Target: a formation energy of -0.8875 eV/atom, within 0.0300 eV/atom, among 10 crystals of space group P-43m. Candidates are run one by one with HSE06 in VASP.

Already available for all candidates is the mean atomic mass:

| candidate | mean atomic mass (u) |
|---|---|
| Mn3BeSe4 | 61.21 |
| HgPb3Se4 | 142.26 |
| Ga4SbP3 | 61.70 |
| Ca4H3F5 | 21.53 |
| ZnPb3Te4 | 149.67 |
| Al4Sb3P | 63.02 |
| Cd3PbTe4 | 131.85 |
| Ga4Sb3P | 84.39 |
| MnBe3Se4 | 49.73 |
| Nb4Co4Si3Ge | 63.69 |

Earlier results for crystals of space group P-43m show that those with a higher mean atomic mass mostly have a higher formation energy. This guides the choice here. Al4Sb3P is run first and yields -0.3435 eV/atom. Above the target. A lower mean atomic mass is tried with Ca4H3F5 (21.53 u), which gives -2.7681 eV/atom. Joining the last two results by a straight line points to a mean atomic mass of about 53.71 u. Among the rest, MnBe3Se4, at 49.73 u, is closest. Its result is -0.8993 eV/atom. With this result the search is complete: this crystal meets -0.8875 eV/atom.